For C (diamond), which strain along [001] under uniaxial stress brings the maximum zone-centre phonon frequency without LO shift to 1299.8 cm⁻¹? We accept a result within 1.0 cm⁻¹. Calculations are done with PBEsol, using VASP. Runs are possible only at -0.8, 0, +0.8 and +1.6 %.

The first run is at 0 %. It gives 1306.0 cm⁻¹. That is above the target. A single run cannot tell the direction, so we also try -0.8 %. It gives 1318.1 cm⁻¹. The change was in the wrong direction. We switch sides and run at +1.6 %. It gives 1293.5 cm⁻¹. A straight line through the last two runs reaches the target at about +0.99 %. The nearest available setting is +0.8 %. It gives 1300.0 cm⁻¹. Close enough. The search stops after four runs.